The question here is at which strain along [001] under uniaxial stress the volume per atom of MgCd2HgTe4 (Cm) reaches 34.632 Å³, within 0.020 Å³. Calculations with WC in SIESTA 5.4.2 are used to answer it. Only the settings -2.4, -1.2, 0, +1.2 and +2.4 % can be used for the calculations.

We start at 0 %, which gives 34.399 Å³.

The value so far is too low. Since stretching a crystal usually gives it more volume, the next run moves to +2.4 %, which gives 34.638 Å³.

With this result inside the tolerance, the search for 34.632 Å³ is complete after two runs.